The question here is at which biaxial strain in the (001) plane the band gap of Ba2TiSnO6 (Fm-3m) reaches 5.11 eV, to within 0.01 eV. We answer it with B3LYP calculations in VASP. Before these calculations, the structures had been relaxed with another method, PBEsol. Runs were not possible at arbitrary settings. We could use -2.25, -1.5, -0.75 and 0 % and no others.

To start, we try 0 %, which gives 4.92 eV. We started at the edge of the range of settings. That result was too low, which left only the settings on one side as candidates. Of these, -0.75 % came next, with a result of 5.01 eV. Drawing a straight line through the last two results, we expect the target near -1.58 %. We take the closest setting we can, -1.5 %, and get 5.07 eV. A straight line through the last two runs reaches the target at about -2.00 %. The nearest available setting is -2.25 %, which gives 5.10 eV. The value is within the tolerance, which completes the search after four runs.